Tuning Al2GaInS6 (R3) to a wanted band gap by varying the biaxial strain in the (11-20) plane

The question is at which biaxial strain in the (11-20) plane the band gap of Al2GaInS6 (R3) reaches 1.71 eV, within 0.02 eV. I answered it with AM05 calculations in VASP 6.6.1. Before these calculations, the structures had been relaxed with a different method, LDA. The choice is limited to 0, +1.2, +2.4 and +3.6 %, so any answer has to be one of those.

The first run, at +2.4 %, gives 1.54 eV. This falls short of the target. To find out which way to move, the next run is at 0 %, and it comes out at 1.84 eV. A linear estimate from the last two runs says about +1.0 %. So the next run is at +1.2 %, the nearest available, giving 1.70 eV. That is within the tolerance, so the search stops here.